## Selection of crystals of three elements by volume per atom

The target is a volume per atom of 9.3 Å³, with a tolerance of 0.6 Å³. The candidates are 11 crystals of three elements. The volume per atom comes from PET-OMAD-S calculations in UPET 0.3.1, one crystal at a time.

For all candidates, the mean atomic mass is known in advance. It is listed here.

| candidate | structure | mean atomic mass (u) |
|---|---|---|
| CsW2N6 | Fd-3m | 65 |
| NbAl6Mo | Cmmm | 44 |
| AlGa3O6 | R3 | 33 |
| Cd3HgS4 | Cm | 83 |
| Hf3SnO8 | P-43m | 65 |
| YAl2Si2 | P-3m1 | 40 |
| ScZr3Si4 | Imm2 | 54 |
| Sn3TeSe2 | Immm | 107 |
| LiCdN | half-Heusler | 44 |
| Zr3Al3C5 | P6_3/mmc | 38 |
| Sc3InN4 | I4/mmm | 38 |

Among crystals of three elements, those with a higher mean atomic mass mostly have a larger volume per atom. The search uses this as a guide. CsW2N6 is calculated first. It gives 16.9 Å³. Above the target. The search turns to Zr3Al3C5, whose mean atomic mass is 38 u, a lower value. Its result is 12.0 Å³. This is too high. A crystal with a lower mean atomic mass is next: AlGa3O6, with 33 u. It gives 9.4 Å³. That is close enough to 9.3 Å³. This crystal is the one looked for.